# A target transverse speed of sound among crystals of space group C2/m

The question is which of 15 crystals of space group C2/m has a transverse speed of sound of 2.45 km/s, within 0.20 km/s. The transverse speed of sound is calculated with PET-MAD-S 1.6+D3(BJ) in UPET 0.3.1, one candidate at a time.

For reference, the table gives the volume per atom of all candidates. The numbers are from earlier calculations.

| candidate | volume per atom (Å³) |
|---|---|
| Rb4PdPtC4 | 25.4 |
| K4AgAuP2 | 26.9 |
| RbK5F6 | 19.0 |
| Li2InBiS4 | 19.6 |
| Sc5InN6 | 11.4 |
| Sc5AlN6 | 10.7 |
| Sb4Te5Se | 31.9 |
| ScInN2 | 11.8 |
| YSc5N6 | 11.7 |
| NaIn2AgS4 | 20.3 |
| Y6ScAlN8 | 13.4 |
| Sc4GaN5 | 10.8 |
| Cs2NbW2SbO12 | 15.3 |
| Sc5In2N7 | 11.5 |
| Li2LaBiS4 | 21.7 |

For crystals of space group C2/m, earlier data link volume per atom and transverse speed of sound in opposite directions. A larger volume per atom mostly comes with a lower transverse speed of sound. The search follows this link.

The first crystal tried is Sc5AlN6, with a transverse speed of sound of 6.25 km/s.

The last result is too high. A larger volume per atom should help, so K4AgAuP2 (26.9 Å³) is calculated. It gives 1.82 km/s.

From a straight line through the last two results, the volume per atom should be about 24.6 Å³. Rb4PdPtC4, with 25.4 Å³, is the nearest one left. It gives 1.93 km/s.

The linear estimate for the volume per atom is about 18.3 Å³. Of the remaining crystals, RbK5F6 is closest, at 19.0 Å³. The value is 2.66 km/s.

By a straight line through the last two results, the target lies near a volume per atom of 20.8 Å³. The next candidate is NaIn2AgS4, with 20.3 Å³. It gives 2.07 km/s.

The last two results, joined by a straight line, suggest a volume per atom of about 19.5 Å³. Li2InBiS4 is nearest among those left, at 19.6 Å³. It gives 2.56 km/s.

This crystal reaches 2.45 km/s within the tolerance. The search stops here.